At which strain along [100] under uniaxial stress does W2MoSi6 (C222) reach a volume per atom of 13.35 Å³, within 0.01 Å³? We answer that by running PET-OMAD-S calculations in UPET. Keep in mind that the choices are 0, +0.8, +1.6 and +2.4 %. We can't do a run at any other setting.

Our first run is at 0 %, and it comes out at 13.28 Å³. So far the result is too low. The physics helps here: stretching a crystal usually gives it more volume. Following that, we pick +1.6 %, which comes out at 13.41 Å³.

From a straight line through the last two runs, the target should be around +0.86 %. We run at +0.8 %, the nearest available setting, and get 13.35 Å³. That lands inside the tolerance around the target of 13.35 Å³, so we stop.